### Searching crystals of space group Amm2 that contain oxygen for a target density

Which of 10 crystals of space group Amm2 that contain oxygen has a density of 5.518 g/cm³, to within 0.100 g/cm³? We calculate the density one candidate at a time with PBE+D3(BJ) in VASP. The known mean atomic mass of each candidate is given in the following table.

```
candidate  mean atomic mass (u)
CdSnO2                    65.78
CdNiO4                    39.18
CdSn3O4                   66.57
Sn3PbO4                   78.42
Zn5CdO6                   44.61
Li3AgO8                   21.39
MgSnO2                    43.75
MgGeO2                    32.23
Cu3AuO8                   42.97
MgPbO2                    65.88
```

For crystals of space group Amm2 that contain oxygen, earlier results suggest that the mean atomic mass and the density tend to rise together. That helps in choosing which candidate to try.

The first candidate is Li3AgO8, and its density comes out as 3.158 g/cm³. Since the value is too low, we move to Zn5CdO6, which has a higher mean atomic mass (44.61 u). The result is 5.159 g/cm³. The result is below the target. Next is CdSnO2, with a higher mean atomic mass of 65.78 u, which gives 6.538 g/cm³. The search ends here without a match. Going by the results so far and the rule that guided the search, the crystal we want should have a mean atomic mass between 44.61 u and 65.78 u, but none of the candidates we have not yet tried falls in that range. The closest result was that of Zn5CdO6, at 5.159 g/cm³.